Target volume per atom for NbMo3Te3Se2S3 (Pm): search over strain along [100] under uniaxial stress

This search targets a volume per atom of 20.755 Å³, within 0.010 Å³, for NbMo3Te3Se2S3 (Pm), varying the strain along [100] under uniaxial stress. All runs use PBE+D3(BJ) in GPAW 26.7.0. Runs can be performed at 0, +0.75, +1.5 and +2.25 %, and at no other setting.

The search starts at 0 %, with a result of 20.671 Å³.

It is known that stretching a crystal usually gives it more volume. As the value was too low, the search moved to +0.75 %, and the result was 20.755 Å³. The deviation from the target is within the tolerance. The search therefore ends.